This section determines the strain along [1-100] under uniaxial stress at which Co3NiSi4 (R3) has a density of 6.755 g/cm³, to within 0.006 g/cm³, using MACE-MPA-0 calculations in MACE. I could run the calculations only at the following settings: -4.5, -3, -1.5 and 0 %.

The starting point was 0 %, where the value came out as 6.676 g/cm³.

The last result was too low, and because stretching a crystal usually lowers its density, the following run used -3 %. It returned 6.755 g/cm³.

Since this value lies within the tolerance, no further runs were needed, and the search took two runs in total.